The strain along [0001] under uniaxial stress at which W5Mo2N7 (P-6m2) reaches the wanted transverse strain

In this part we want to find the strain along [0001] under uniaxial stress at which the transverse strain of W5Mo2N7 (P-6m2) reaches 0.7 %, within 0.1 %. To answer this we ran calculations with PET-OMat-S in UPET 0.3.1. Only the settings -2, -1, +1 and +2 % were possible for the runs.

The run at +2 % comes out at −0.6 %. Our current value is too low. From physics we expect that a crystal that is stretched in one direction usually shrinks across it. Following that, we chose −1 %, and it gave 0.3 %. Following a straight line through the two latest points, the target should be at roughly −2.3 %. At −2 %, the closest setting available, we get 0.7 %. This is close enough to 0.7 %, and we are done after three runs.